# Finding the biaxial strain in the (0001) plane that gives VB2 (P6/mmm) a wanted minimum optical phonon frequency

For VB2 (P6/mmm), we search for the biaxial strain in the (0001) plane that yields a minimum optical phonon frequency of 470.9 cm⁻¹, allowing a deviation of 0.9 cm⁻¹. Each trial is a calculation with PET-OMat-S in UPET. In answering it, we can draw only on calculations at -2.4, -1.6, -0.8 and 0 %, the settings at which runs are possible.

Starting at 0 %, we obtain 457.9 cm⁻¹. An extreme setting was used for the first run, and the value it produced is too low. This leaves settings on one side only, and the natural next step is −0.8 %. That run gives 464.3 cm⁻¹. A straight line through the last two runs reaches the target at about −1.62 %. The nearest available setting is −1.6 %, and there the result is 471.3 cm⁻¹. This meets the target of 470.9 cm⁻¹ within the tolerance, and so the search is finished.